Searching films with (010) faces for a target ionisation energy

The target is an ionisation energy of 8.7 eV, within 0.1 eV, and the candidates are 12 films with (010) faces. Calculations with PBE0@PBE in GPAW are run for one candidate after another. The calculations start from structures that were relaxed earlier with PBE. Earlier calculations provide the band gap for every candidate, as shown in the following table.

| candidate | crystal structure | film | band gap (eV) |
|---|---|---|---|
| BaSeS(010) | Cc | 9.9 Å | 2.946 |
| ZnCd2Te2S(010) | Cm | 4.4 Å | 3.663 |
| GeO2(010) | Pbcn | 5.4 Å | 3.934 |
| AlGaInP3(010) | Cm | 6.0 Å | 2.020 |
| AlGa2InP4(010) | Cm | 5.9 Å | 1.896 |
| YTaO4(010) | C2/c | 16.6 Å | 6.208 |
| Zn2CdSe3(010) | Imm2 | 18.7 Å | 2.693 |
| Al3BP4(010) | Cm | 3.7 Å | 3.251 |
| YF3(010) | Pnma | 6.9 Å | 10.119 |
| Mg2ZnO3(010) | Immm | 6.4 Å | 4.738 |
| Li2AgBr3(010) | C2/m | 6.0 Å | 4.795 |
| Si2N2O(010) | Cmc2_1 | 8.3 Å | 5.153 |

Earlier results for films with (010) faces show that those with a larger band gap mostly have a higher ionisation energy. The next candidate is chosen with this in mind.

The first calculation is for ZnCd2Te2S(010). Its ionisation energy comes out as 6.5 eV. The last result falls short of the target, so YTaO4(010) is calculated next, with a larger band gap of 6.208 eV. It gives 8.7 eV. The search is complete after two runs, because this crystal matches the target within the tolerance.